## Change in volume per atom of TiO2 (P6_3/mmc) as a function of pressure

The aim is to find the pressure at which the change in volume per atom of TiO2 (P6_3/mmc) reaches -8.606 %, within 0.300 %. This is determined from MACE-MPA-0 calculations in MACE. The available settings are limited to 2, 4, 6 and 8 GPa.

At 2 GPa, the first calculation gives -2.428 %. The first run used the setting at one end of the range. Its value was too high. Only settings on one side are left, so 6 GPa is next. It gives -6.854 %. The last two runs define a straight line that meets the target at about 7.6 GPa. Running at the nearest available setting, 8 GPa, gives -8.479 %. The result lies close enough to the target of -8.606 %, so no further run is needed.